The question was at which biaxial strain in the (110) plane the volume per atom of PbTiO3 (P4mm) reached 12.83 Å³, within 0.03 Å³. I answered it with calculations using PBEsol in Quantum ESPRESSO 7.5. Only the settings -1.6, -0.8, 0, +0.8 and +1.6 % were available for runs, so I could not check anything in between.

The first run, at 0 %, gave 12.70 Å³. Since stretching a crystal usually gives it more volume and the current value was too low, the next run went to +0.8 %. That run gave 12.85 Å³. The result was within the tolerance, which ended the search after two runs.